**Selection from crystals that contain cobalt by formation energy**

Using VASP 6.6.1 with r2SCAN, the formation energy was computed candidate by candidate to find which of 12 crystals that contain cobalt comes to -0.21 eV/atom within 0.02 eV/atom.

Earlier calculations provide the mean nearest-neighbour distance of each candidate, as given in the table below.

```
candidate       structure  mean nearest-neighbour distance (Å)
TaCo3Ru3Mo          P-4m2                                 2.63
VCoSi        half-Heusler                                 2.33
Co5IrWMo             Amm2                                 2.51
CoNi3Si2Ge2            Pm                                 2.29
Co2Pd3Si10         I4/mmm                                 2.37
HfCoNiSi2          P4/nmm                                 2.36
Nb3Co2Cu           P4/mmm                                 2.66
CoPdGe             P4/nmm                                 2.40
MgCo6Ge6           P6/mmm                                 2.42
CoPtW2               Pmm2                                 2.68
CoPdGe2            P2_1/c                                 2.37
CoNi2            fluorite                                 2.31
```

Since, for crystals that contain cobalt, a larger mean nearest-neighbour distance has mostly been found together with a higher formation energy, this trend served as a guide for the choice. For HfCoNiSi2, the first candidate, the result is -0.75 eV/atom. Below target. Next is CoPtW2, chosen for its larger mean nearest-neighbour distance (2.68 Å), with the result 0.02 eV/atom. Next, TaCo3Ru3Mo is chosen, since its mean nearest-neighbour distance of 2.63 Å lies nearest to 2.58 Å, where a straight line through the last two results meets the target. It gives -0.02 eV/atom. From a straight line through the two most recent results, the target corresponds to a mean nearest-neighbour distance of roughly 2.39 Å. The nearest remaining candidate, CoPdGe (2.40 Å), gives -0.25 eV/atom. A linear estimate from the last two results places the target near a mean nearest-neighbour distance of 2.44 Å, so MgCo6Ge6, at 2.42 Å the closest among those left, is calculated next. It yields -0.12 eV/atom. No crystal meeting the criterion was found. Taken together, the computed results and the search rule place the required mean nearest-neighbour distance between 2.40 Å and 2.42 Å, and none of the candidates not yet computed lies in this window. The nearest value obtained was -0.25 eV/atom, for CoPdGe.